### Search among sheets that contain tin for a specified work function

This entry records the search for a crystal, among 10 sheets that contain tin, with a work function of 5.907 eV, within 0.040 eV. The work function is calculated with PBEsol in VASP, one candidate at a time.

For each candidate, the mean nearest-neighbour distance is available from earlier work and appears in the table below.

```
candidate     mean nearest-neighbour distance (Å)
W2SnTe2Se2S2                                 2.52
WSnTe4                                       2.77
ZrSnTe2S2                                    2.68
TiSnSe2S2                                    2.49
GeSnTe2Se2                                   2.68
ZrSn2Te4SeS                                  2.74
GeSnTe4                                      2.83
VSnS4                                        2.40
Ta2Sn2Se3S5                                  2.50
HfSnTe4                                      2.87
```

The search is guided by earlier results for sheets that contain tin: in these, a larger mean nearest-neighbour distance is mostly accompanied by a smaller work function.

ZrSnTe2S2 is taken as the starting candidate, and its work function is found to be 5.412 eV. With the value too low, TiSnSe2S2 is chosen next for its smaller mean nearest-neighbour distance of 2.49 Å. The calculation returns 5.934 eV. The result is within the tolerance, and the search ends with this crystal.